**A screen of crystals that contain gallium for a chosen band gap**

Which of 15 crystals that contain gallium has a band gap of 4.34 eV, within 0.20 eV? We calculate the band gap with PBEsol in GPAW 26.7.0, one candidate at a time. The crystal structures were relaxed beforehand with PBE. The table below gives the mean atomic mass of all candidates. These values are known beforehand.

| candidate | mean atomic mass (u) |
|---|---|
| Al3GaIn2P6 (P31m) | 47 |
| ScAl2Ga3N6 (P31m) | 33 |
| GaGeBiSe4 (I-4m2) | 95 |
| MnGaPtOs (F-43m) | 127 |
| Y2AlGaO6 (R3) | 37 |
| ScGa3O6 (R3) | 35 |
| Al3GaO6 (R3) | 25 |
| Ga6AsP5 (Pmm2) | 54 |
| AlGaBiP (Pmm2) | 84 |
| Ga6As5P (Cm) | 69 |
| Al2Ga2P3N (Pm) | 38 |
| Al3GaO6 (R32) | 25 |
| Sc2GaBi3 (P-6m2) | 131 |
| Al3GaIn2P5N (P31m) | 46 |
| AlGa2P3 (C222_1) | 43 |

Earlier results for crystals that contain gallium show that a higher mean atomic mass mostly goes with a smaller band gap. This guides the choice.

First candidate: AlGaBiP. Result: 0.00 eV. This is too low. So the next crystal should have a lower mean atomic mass. We take Al3GaO6 (R3), with mean atomic mass 25 u. It gives 4.47 eV. This crystal meets the target of 4.34 eV. The search ends after two runs.